## A search among crystals of four elements for a given maximum zone-centre phonon frequency without LO shift

This section reports on a search among 13 crystals of four elements for one with a maximum zone-centre phonon frequency without LO shift of 259 cm⁻¹, with a tolerance of 40 cm⁻¹. Each candidate is calculated in turn with PET-MAD-S 1.6 in UPET 0.3.1. For each candidate, the volume per atom has been determined in earlier calculations. These values are as follows.

\begin{tabular}{lr}
\hline
candidate & volume per atom (Å³) \\
\hline
YSc2InN4 (I4/mmm) & 12.58 \\
HfMoSiN (R3m) & 13.72 \\
Al2GaBiAs2 (I-4m2) & 25.75 \\
Sn8Te4Se3S (C2/m) & 29.54 \\
Al2GaInSb4 (Pm) & 30.67 \\
K2TaSbO6 (P4/mmm) & 12.63 \\
BePbTeC (I2\_12\_12\_1) & 24.13 \\
GaIn2Sb2As (Cm) & 30.59 \\
LiScN2Cl2 (P2\_1/c) & 20.38 \\
GaInTeSe (Fmmm) & 28.73 \\
YAgSO (I-4m2) & 17.96 \\
CsGeI2Cl (P4/mmm) & 37.56 \\
TaNbBi2O10 (Pm) & 15.02 \\
\hline
\end{tabular}

Earlier results for crystals of four elements show that those with a larger volume per atom mostly have a lower maximum zone-centre phonon frequency without LO shift, and this guides the choice of candidates.

The first candidate is Al2GaBiAs2, whose maximum zone-centre phonon frequency without LO shift comes out as 345 cm⁻¹. Since the value exceeds the target, the next candidate was chosen with a larger volume per atom. This is Sn8Te4Se3S, at 29.54 Å³, and the result was 130 cm⁻¹. A linear estimate from the last two results suggests a volume per atom of roughly 27.27 Å³. The closest remaining candidate is GaInTeSe, with 28.73 Å³, whose calculation yielded 259 cm⁻¹. This crystal is therefore the one sought, and the search is concluded after three runs.